## A search among crystals that contain titanium for a wanted transverse speed of sound

Among 14 crystals that contain titanium, which one has a transverse speed of sound of 4.5 km/s, within 0.1 km/s? To answer this, we calculate the transverse speed of sound with PET-OMat-S in UPET, one candidate after another. For each candidate, the volume per atom has already been calculated. We collect these values here.

| candidate | structure | volume per atom (Å³) |
|---|---|---|
| Ti7C3N4 | I4mm | 9.86 |
| Ti3Co3SiGe2 | P-6 | 13.52 |
| ZrHfTi2N4 | P4/mmm | 10.90 |
| TiTaSi3Ge | C222 | 14.90 |
| TiCrN | P3m1 | 10.94 |
| HfTiNb2Ge8 | C222 | 16.77 |
| HfTiV2O8 | P1 | 11.08 |
| TiMnRh2 | Heusler | 14.48 |
| Hf3TiN4 | Pm-3m | 11.23 |
| KScTi2O6 | P4/mmm | 11.57 |
| NaTiIN | R3m | 18.73 |
| TiTaSi2Ge2 | C2 | 15.38 |
| Ti6CrGeC4 | P-6m2 | 12.23 |
| ErTiC4 | Pmmm | 9.44 |

We draw on earlier results for crystals that contain titanium. In these, a larger volume per atom usually comes with a lower transverse speed of sound. The search is guided accordingly.

The first candidate is HfTiNb2Ge8. Its transverse speed of sound comes out as 3.2 km/s. The value is too low. A smaller volume per atom is called for, so Ti6CrGeC4 comes next (12.23 Å³). The result is 4.5 km/s. With this result the target is met. The search ends here.